Which of these 12 crystals that contain scandium has an effective hole mass of 1.70 mₑ, within 0.07 mₑ? We find out by calculating one candidate after another with PBEsol in VASP 6.6.1. For every candidate, the minimum direct gap is available from earlier calculations. They are listed below.

```
candidate          minimum direct gap (eV)
YScAl2N4 (Pm)                        2.661
ScAlAsP (Cc)                         1.380
ScInO3 (R-3c)                        1.893
ScGaIn2N4 (Pm)                       0.967
Y2ScAl2N5 (R3m)                      2.443
ScGaAsN (P3m1)                       1.339
ScZn2Al3O8 (R-3m)                    3.570
Sc4ZnCdO8 (F-43m)                    2.983
Sc6AlInN8 (P-42m)                    2.156
ScSbO4 (I4_1/amd)                    2.133
Y3Sc2InN6 (Pm)                       0.498
LaLuScAlO6 (R3)                      3.781
```

In earlier results for crystals that contain scandium, minimum direct gap and effective hole mass mostly rise together: a larger minimum direct gap, a larger effective hole mass. That tells us where to look.

Y2ScAl2N5 first. Its effective hole mass is 2.16 mₑ. Too high. So next a crystal with a smaller minimum direct gap: ScInO3, whose minimum direct gap is 1.893 eV. It gives 0.74 mₑ. On a straight line through the last two points, the target needs a minimum direct gap of roughly 2.265 eV. Nearest among those left: Sc6AlInN8, at 2.156 eV. It gives 2.97 mₑ. The last two results, on a straight line, point to a minimum direct gap of about 2.006 eV. ScSbO4 is closest with 2.133 eV and gives 1.66 mₑ. This is the crystal that was sought, with a value matching 1.70 mₑ.